A volume per atom of 15.1 Å³, within 0.2 Å³, is wanted from one of 12 crystals that contain hafnium. Calculations with PET-OMat-S in UPET test the candidates one after another. As a guide, here is the known mean atomic mass of every candidate.

```
candidate	mean atomic mass (u)
Hf2SiC (Pmn2_1)	99
HfC (WC type)	95
HfTa2CrW2 (C2/m)	160
HfTiO4 (P-4m2)	48
HfMoSi2C4 (P3m1)	47
HfTi2RuO8 (P422)	42
Ce2HfO6 (P-3m1)	62
HfTiSi2O8 (I-4m2)	34
HfMn6Ge6 (P6/mmm)	73
Hf2CoPt3Si4 (Cm)	111
HfMnZn (Ama2)	100
HfTa4W2C7 (R3m)	97
```

A guide for crystals that contain hafnium: when the mean atomic mass is higher, the volume per atom is mostly larger. Earlier results show this. Starting with HfC, we obtain 13.1 Å³. That is too low. So we take a crystal with a higher mean atomic mass: Hf2CoPt3Si4, at 111 u. It gives 15.3 Å³. The target was 15.1 Å³, and this crystal meets it. We stop after two runs.